The question for Pt3Sn (Cu3Au type) is at which pressure its Fermi velocity reaches 3.314 ×10⁵ m/s, within 0.009 ×10⁵ m/s. We answer it with r2SCAN calculations in VASP. For this study, runs are limited to 0, 2.5, 5 and 7.5 GPa, with nothing in between.

Our first run is at 2.5 GPa. It comes out at 3.287 ×10⁵ m/s. Too low so far. One run is not enough to know which way to go, so a second one at 0 GPa follows, giving 3.243 ×10⁵ m/s. A linear estimate from the last two points puts the target near 4.0 GPa, so we run the closest setting, 5 GPa, and get 3.330 ×10⁵ m/s. The search ends without a match. 2.5 GPa and 5 GPa are neighbouring settings whose results bracket 3.314 ×10⁵ m/s, yet both miss the tolerance. Best available: 5 GPa, with 3.330 ×10⁵ m/s. Interpolating linearly between them gives about 4.1 GPa.